At which share of Pd replaced by Pt does the mean nearest-neighbour distance of Pd (fcc) come to 2.7599 Å, within 0.0020 Å? This was determined from PBEsol calculations performed in VASP 6.6.1. Runs are available at 0, 25, 50, 75 and 100 % and at no other settings.

At 0 %, the initial run gave a value of 2.7386 Å. An extreme setting was used for the first run, and its value fell short of the target. The remaining candidates therefore all lay to one side of it. Moving to 50 % gave 2.7490 Å. The change was in the correct direction but insufficient, and we therefore proceeded to 100 %, which yielded 2.7691 Å. A straight line through the last two points reaches the target at about 77 %. The nearest available setting is 75 %, which gave 2.7598 Å. With this value inside the tolerance, the search was concluded.

The runs set out above are listed again below, in the order in which they were completed.

| share replaced (%) | mean nearest-neighbour distance (Å) |
|---|---|
| 0 | 2.7386 |
| 50 | 2.7490 |
| 100 | 2.7691 |
| 75 | 2.7598 |